Search for ReMoO5 (Cc): at what pressure is the volume per atom equal to 11.47 Å³, within 0.03 Å³? Each run is a PBE calculation in SIESTA. Runs are available only at 0, 2, 4 and 8 GPa.

Run 1 at 0 GPa gives 11.80 Å³. So far the value is too high. The search moves to 4 GPa because pressure lowers the volume per atom. Result: 11.49 Å³. This meets the target of 11.47 Å³. No further runs.